We search 11 crystals of space group I4/mcm for a lattice parameter a of 5.53 Å. The tolerance is 0.08 Å. Candidates are calculated one after the other with rigid-ion Morse in LAMMPS 22 Jul 2025.

The table lists the mean atomic mass of each candidate, which is already known.

```
candidate  mean atomic mass (u)
ZnSnO3                       46
MgTiO3                       24
CaSnO3                       41
Ba3GeO5                      63
Ba3TiO5                      60
SrSnO3                       51
Ba3SnO5                      68
Ba3SiO5                      58
ScAlO3                       24
Sr3TiO5                      43
BaSnO3                       61
```

For crystals of space group I4/mcm, mean atomic mass and lattice parameter a mostly rise together in earlier results. A higher mean atomic mass therefore suggests a larger lattice parameter a. The search begins with Ba3SnO5, which gives 7.34 Å. This is too high, so a crystal with a lower mean atomic mass is next: CaSnO3, with 41 u. It gives 5.59 Å. This crystal is the one sought, and the search stops.